Setting the band gap of Al3GaSb3P (Amm2) by varying the share of Sb replaced by As

The task is to find the share of Sb replaced by As at which Al3GaSb3P (Amm2) has a band gap of 1.218 eV, to within 0.050 eV. Each run uses PBE in Quantum ESPRESSO. Runs can only be done at 0, 33.3, 66.7 and 100 %. Nothing in between is available.

A first run at 66.7 % gives a value of 0.664 eV.

Too low so far, and one run alone gives no direction. At 33.3 %, the second run yields 0.296 eV.

The value moved away from the target. Turning to the other side, at 100 %, gives 1.249 eV.

This lies within the tolerance, and the search ends.